# Screening crystals that contain bismuth for a target mean nearest-neighbour distance

Among 13 crystals that contain bismuth, which one has a mean nearest-neighbour distance equal to 1.93 Å, to within 0.05 Å? We answer this by calculating the mean nearest-neighbour distance of candidates in turn, using PBE in GPAW.

We start from the following table, which gives the known mean atomic mass of each candidate.

<table>
<tr><th>candidate</th><th>structure</th><th>mean atomic mass (u)</th></tr>
<tr><td>SnBi2Te2S2</td><td>I-4m2</td><td>122</td></tr>
<tr><td>Al3BiO6</td><td>R3</td><td>39</td></tr>
<tr><td>Pb2Bi</td><td>P6/mmm</td><td>208</td></tr>
<tr><td>AgBiSe2</td><td>R-3m</td><td>119</td></tr>
<tr><td>NiAuBi2</td><td>P-3m1</td><td>168</td></tr>
<tr><td>SnBi</td><td>I-4m2</td><td>164</td></tr>
<tr><td>ScBiO3</td><td>R3c</td><td>60</td></tr>
<tr><td>Li3BiTe4</td><td>I-42m</td><td>93</td></tr>
<tr><td>GeSnBi4Te8</td><td>C2/m</td><td>146</td></tr>
<tr><td>YBiO3</td><td>P3m1</td><td>69</td></tr>
<tr><td>Ba3SrBiSb</td><td>Imm2</td><td>138</td></tr>
<tr><td>Be3TlBi2P</td><td>P-6m2</td><td>97</td></tr>
<tr><td>GaPb6Bi</td><td>R-3m</td><td>190</td></tr>
</table>

In earlier results for crystals that contain bismuth, those with a higher mean atomic mass have mostly had a larger mean nearest-neighbour distance, so we choose candidates with this in mind.

We begin with GaPb6Bi, and its mean nearest-neighbour distance is found to be 3.38 Å.

Too high, so a lower mean atomic mass is wanted. We take Al3BiO6 (39 u), which yields 1.94 Å.

So this is the crystal we were seeking, and no further candidates need be examined.